For Ti9Nb (P-6m2), a transverse strain of 0.42 % is wanted, within 0.08 %. The strain along [0001] under uniaxial stress that gives it is found from GFN1-xTB calculations in tblite. Calculations can be carried out at -3, -1.5, +1.5 and +3 %, and at no other settings.

A first run at -3 % gives 0.85 %. +1.5 % is chosen next. The reason is that the current value is too high and a crystal that is stretched in one direction usually shrinks across it. The run at +1.5 % gives -0.38 %. By a linear estimate, about -1.4 % is needed. This is rounded to -1.5 %. There, 0.41 % is obtained. With this, the tolerance is met after three runs. No further runs are made.